The task is to find the pressure that brings the lattice parameter a of HfTi2TaSi4 (Pmmm) to 3.6217 Å, within 0.0010 Å. Each run is a MACE-MPA-0 calculation in MACE 0.3.16. Only the settings 0, 4, 8, 12 and 16 GPa are open to us.

The first run, at 16 GPa, gives 3.6178 Å.

At this point the value is too low. A known fact helps here: pressure usually shortens the lattice parameters. It points the search toward 12 GPa. The value for 12 GPa is 3.6211 Å. This meets the target within the tolerance. The search took two runs.